Using PBE in the unnamed code, I searched for the biaxial strain in the (10-10) plane at which the mean nearest-neighbour distance of Si5Ge2SnC4 (P3m1) equals 2.0059 Å, within a tolerance of 0.0020 Å. As it stands, we can compute results at -1.5, 0, +1.5 and +3 % and at no other settings.

The first run, at 0 %, gave 1.9921 Å. With the result too low, I relied on the fact that stretching a crystal usually moves its atoms apart. That points towards +3 %, which gave 2.0135 Å.

Drawing a straight line through the last two results, one arrives at about +1.9 %. The closest setting available is +1.5 %, and it gave 2.0050 Å. With this result the target is met within the tolerance, after three runs.